Search for Cs2Pb2I3Cl3 (P-4m2): at what pressure is the density equal to 5.3 g/cm³, within 0.1 g/cm³? Each run is a PBE calculation in VASP. Runs are available only at 0, 1.5, 3 and 6 GPa.

The search starts at 0 GPa. The result is 4.3 g/cm³. The value so far is too low. Since pressure raises the density, the next setting is 1.5 GPa. It gives 4.6 g/cm³. A linear estimate from the last two runs puts the target at about 5.0 GPa. The next run is at 6 GPa, the nearest setting. Result: 5.3 g/cm³. This meets the target of 5.3 g/cm³. No further runs.

Runs, in the order made:

\begin{tabular}{lr}
\hline
pressure (GPa) & density (g/cm³) \\
\hline
0 & 4.3 \\
1.5 & 4.6 \\
6 & 5.3 \\
\hline
\end{tabular}